## Searching crystals of space group Cmm2 for a given formation energy

The question is which of 10 crystals of space group Cmm2 has a formation energy of -1.197 eV/atom, within 0.100 eV/atom. I calculated the formation energy with r2SCAN+rVV10 in the unnamed plane-wave code, one candidate at a time. Earlier calculations give the following volume per atom for the candidates:

\begin{tabular}{lr}
\hline
candidate & volume per atom (Å³) \\
\hline
Zr2SiSnO8 & 11.22 \\
SiSnPb2O8 & 11.67 \\
AlGa3Bi2As2 & 26.81 \\
SiGe2SnO8 & 9.51 \\
Ti2SiSnO8 & 10.06 \\
WMoTe4 & 26.31 \\
Hf2SiSnO8 & 11.08 \\
NbWMo2 & 16.09 \\
W2S3O3 & 21.67 \\
Mo2S3O3 & 21.90 \\
\hline
\end{tabular}

What helps here is that, in earlier results for crystals of space group Cmm2, a larger volume per atom has mostly come with a higher formation energy. So the volume per atom can guide which one to check. I started with AlGa3Bi2As2, which gives -0.167 eV/atom. Too high. Moving to a smaller volume per atom, the next candidate is W2S3O3 (21.67 Å³), which gives -1.169 eV/atom. It's within the tolerance, so this is the one. Total: two runs.